# Volume per atom of Ge2SnN4 (Imma) as a function of biaxial strain in the (001) plane

The aim was to find the biaxial strain in the (001) plane at which the volume per atom of Ge2SnN4 (Imma) reached 11.141 Å³, within 0.030 Å³. This was answered with PET-OMAD-S calculations in UPET. Runs were possible only at the following settings: -2, -1, 0, +1 and +2 %.

At 0 %, the first run gave 11.029 Å³. So far the value had been too low. It is known that stretching a crystal usually gives it more volume. On that basis +1 % was chosen next, and it gave 11.156 Å³. This was close enough to 11.141 Å³, and the search was closed after two runs.